# Choosing the biaxial strain in the (0001) plane at which ZrS2 (R-3m) attains a required band gap

At which biaxial strain in the (0001) plane does the band gap of ZrS2 (R-3m) reach 1.28 eV, to within 0.01 eV? Calculations with r2SCAN+D3(BJ) in the unnamed plane-wave code are used to find out. The choice of settings is limited to -1, -0.5, 0, +0.5 and +1 %, and no further values can be calculated.

We begin at 0 %, which gives 1.24 eV.

That is too low, and one run does not show which way to go, so a second run is made at +1 %. It gives 1.28 eV. The value lies inside the tolerance, so the search finishes with two runs.